Adjusting the biaxial strain in the (001) plane to obtain a given density in NiRu3 (Pmm2)

To find the biaxial strain in the (001) plane for which the density of NiRu3 (Pmm2) is 11.76 g/cm³ (within 0.02 g/cm³), I ran a series of r2SCAN calculations in VASP. Only -1.5, -0.75, 0, +0.75 and +1.5 % can be used as settings.

Starting at 0 %, I obtain 11.66 g/cm³.
I found the value to be too low. As stretching a crystal usually lowers its density, the next setting to try was −1.5 %, and it gave 11.86 g/cm³.
A straight line through the last two runs reaches the target at about −0.75 %. The nearest available setting is −0.75 %, which gives 11.76 g/cm³.
That is close enough to the target of 11.76 g/cm³, and no further runs were needed.